The task is to find the uniaxial strain along z at which C (diamond) has a minimum direct gap of 5.81 eV, allowing a deviation of 0.03 eV. To do so, we perform calculations with r2SCAN in the unnamed plane-wave code. The calculations can be carried out only at the following settings: -3, -2.5, -2, -1.5, -1, -0.5 and 0 %.

Our starting point is −1.5 %, which gives 5.65 eV. This is too low. Since a single run does not tell us in which direction to go, we make a second run at −1 %, which gives 5.73 eV.

Assuming a straight line through the two most recent points, we expect the target at about −0.50 %. The run at −0.5 %, the nearest available setting, gives 5.81 eV. The value agrees with the target of 5.81 eV within the tolerance, which concludes the search after three runs.